At which share of Ge replaced by In does GeSeS (P-3m1) reach a lattice parameter c of 11.8024 Å, within 0.0040 Å? Runs with PBE+D3(BJ) in the unnamed code answer this. The available settings are 0, 4.17, 7.14 and 12.5 %, and no others can be run.

The starting run, at 7.14 %, yields 11.8335 Å.

The value is above target. To find the direction, a second run at 4.17 % gives 11.8034 Å. Close enough to the target of 11.8024 Å. Search finished.